We search 11 crystals of four elements for one whose mean nearest-neighbour distance equals 2.6851 Å within 0.0200 Å. Each candidate requires a calculation with r2SCAN, carried out in VASP 6.6.1. The candidates and their known mean atomic mass are as follows.

| candidate | structure | mean atomic mass (u) |
|---|---|---|
| NaYCo4O8 | F-43m | 33.97 |
| Ta3Nb3AsP5 | Cm | 87.61 |
| ScGaCdC2 | P-4m2 | 50.22 |
| LiGaNi3Cu3 | Amm2 | 55.42 |
| Co3PtSi2Ge2 | Pm | 71.66 |
| Hg2Pd3PtTe6 | C2/m | 140.09 |
| Ti8Mo4CN3 | P-3m1 | 51.30 |
| Sr3ZrHfO7 | I4mm | 53.71 |
| SiGeSn2O8 | C2/m | 38.84 |
| ZrHf2V2O10 | R3m | 47.34 |
| YSc2GaN4 | P4/mmm | 38.07 |

In earlier results for crystals of four elements, the mean atomic mass and the mean nearest-neighbour distance mostly rise together: a higher mean atomic mass goes with a larger mean nearest-neighbour distance. This is used to select the next candidate.

For Co3PtSi2Ge2, taken first, the result is 2.3204 Å.

Since the value lies below the target, Hg2Pd3PtTe6 follows, with its higher mean atomic mass of 140.09 u. It yields 2.6799 Å.

With this value the target of 2.6851 Å is met within the tolerance, and this crystal is taken as the one sought.